### Finding the share of Hf replaced by Zr that gives HfO2 (P4_2/nmc) a chosen lattice parameter a

The task is to find the share of Hf replaced by Zr at which HfO2 (P4_2/nmc) has a lattice parameter a of 3.6083 Å, give or take 0.0020 Å. We use LAK in VASP 6.6.1 and try one setting after another. Only 0, 25, 50, 75 and 100 % are available as settings for the runs, and any answer must be chosen from among them.

The first run is made at 0 % and gives a value of 3.5839 Å. Since the first run sat at the edge of the available settings and its value was too low, all remaining candidates lie on one side. Of these, 50 % comes next, and it gives 3.6075 Å. The result lies within the tolerance, which means the search is finished. Reaching 3.6083 Å took two runs.